## Tuning the birefringence of BeS (zinc blende) by strain along [001] under uniaxial stress

This section locates, by r2SCAN calculations in the unnamed plane-wave code, the strain along [001] under uniaxial stress for which the birefringence of BeS (zinc blende) equals -0.0160 within 0.0010. Calculations are available only at -3, -2, -1 and 0 %.

We begin at 0 %, which gives 0.0000. The first run sat at the edge of the available settings and exceeded the target. The search therefore moved inward to -2 %, where the result was -0.0166. The result meets the target of -0.0160 within the tolerance, ending the search after two runs. By interpolating between the runs, we estimate that exactly -0.0160 corresponds to about -1.93 %.